The aim here is to find the pressure at which Al2SbP (P-4m2) has a lattice parameter c of 5.7644 Å, to within 0.0060 Å, using PBE in GPAW 26.7.0. We can run calculations at 0, 1, 2 and 4 GPa, and at no other settings.

At 0 GPa, the starting point, the result is 5.8730 Å.

So far the value is too high. Since pressure usually shortens the lattice parameters, the next run moves to the side that this points to, with 2 GPa, and gives 5.8142 Å.

A linear estimate from the last two results puts the target near 3.7 GPa. We therefore run at 4 GPa, the closest available setting, and obtain 5.7619 Å.

This is close enough to the target of 5.7644 Å, within the tolerance, and the search ends after three runs.